On the strain along [100] under uniaxial stress needed for a given volume per atom in Fe2NiPdPt2 (Cm)

Which strain along [100] under uniaxial stress gives Fe2NiPdPt2 (Cm) a volume per atom of 12.910 Å³, within 0.005 Å³, is determined here by calculations with EAM in LAMMPS. Runs could be performed at 0, +1.2, +2.4 and +3.6 % and at no other settings.

At 0 %, the first run yields 12.841 Å³. The value so far was too low. Since stretching a crystal usually gives it more volume, the next run moved to +1.2 %, which gave 12.875 Å³. A straight line through the last two runs reaches the target at about +2.4 %. The nearest available setting is +2.4 %, which gives 12.909 Å³. Since this is within the tolerance of the target value, the search was complete after three runs.

For reference, the following table gathers every run described above in the sequence in which it was made.

```
strain (%)  volume per atom (Å³)
0                         12.841
1.2                       12.875
2.4                       12.909
```